## Screening oxygen vacancies in crystals that contain oxygen for a target defect formation energy

Which of 10 oxygen vacancies in crystals that contain oxygen has a defect formation energy of 6.1 eV, within 0.1 eV? We calculate the defect formation energy one candidate at a time with PBE in VASP 6.6.1. From earlier calculations, the candidates have the following values of maximum shift of a host atom.

```
candidate,crystal structure,defect,max. shift of a host atom (Å)
Fe2SbAsO6,R3m,"O vacancy (2-fold site), cell of 29 atoms",0.8
YNbO4,P2_1,"O vacancy (site 1 of 4), cell of 23 atoms",0.4
SiGeO4,C222_1,"O vacancy (site 1 of 2), cell of 23 atoms",0.7
ZrHf3O8,P1,"O vacancy (site 1 of 8), cell of 23 atoms",0.1
Ba6SiGeO10,I-42m,"O vacancy (next to 1 Si), cell of 35 atoms",0.1
Re2PbO6,R-3m,"O vacancy (site 2 of 3), cell of 26 atoms",0.8
Na2MgSiO4,Pc,"O vacancy (site 2 of 4), cell of 31 atoms",0.1
HfCdO3,R32,"O vacancy (2-fold site), cell of 29 atoms",0.6
AlGaIn2O6,P-6m2,"O vacancy (next to 3 Ga), cell of 29 atoms",0.1
SiO2,Pna2_1,"O vacancy (site 1 of 2), cell of 23 atoms",0.7
```

We are guided by a trend from earlier results for oxygen vacancies in crystals that contain oxygen: a larger maximum shift of a host atom mostly comes with a lower defect formation energy.

The first result, for the O vacancy in HfCdO3, is 5.1 eV. The value is too low, and the O vacancy in YNbO4, having a smaller maximum shift of a host atom of 0.4 Å, is therefore examined. It gives 5.2 eV. Since the value falls short, we try the O vacancy in ZrHf3O8, whose maximum shift of a host atom is smaller at 0.1 Å. It gives 6.1 eV. This crystal is the one we were looking for, and the search ends here after three runs.